The aim is to identify which of 11 crystals that contain nitrogen has a shear modulus of 53.25 GPa, within 4.00 GPa. The shear modulus is calculated for one candidate at a time with PET-OMat-S in UPET.

The volume per atom of each candidate is known from earlier calculations and is listed below.

```
candidate	structure	volume per atom (Å³)
Zr4Ta2CN5	P3m1	12.2
V4WCN4	P3m1	9.1
Ca2MgZnI2N2	Cmm2	25.4
YScAlN3	Cmmm	12.0
Hf5NbN6	C2/m	11.6
ScIn3N4	Pm	15.7
AlIn3N4	P-43m	14.5
MgSiN2	P3m1	11.1
GaGeN2	P6_3/mmc	12.3
ZrHf2BCN	Pc	12.9
Ti3Si3N8	P-6	12.3
```

Earlier results for crystals that contain nitrogen show that those with a larger volume per atom mostly have a lower shear modulus. This is used to guide the choice of candidates.

A first calculation for GaGeN2 gave a shear modulus of 67.61 GPa. To bring the value down, the search moved to a larger volume per atom: ZrHf2BCN, with 12.9 Å³, gave 147.78 GPa. This step, with ZrHf2BCN, went the wrong way despite the rule of thumb, and the volume per atom alone clearly does not settle the matter. The search is continued. Since the value was above the target, Ca2MgZnI2N2 was tried next, with a larger volume per atom of 25.4 Å³. The result was 12.22 GPa. As the last result is too low, ScIn3N4, with a smaller volume per atom (15.7 Å³), was calculated next and gave 52.32 GPa. With this result inside the tolerance, the search among the crystals was concluded after four runs.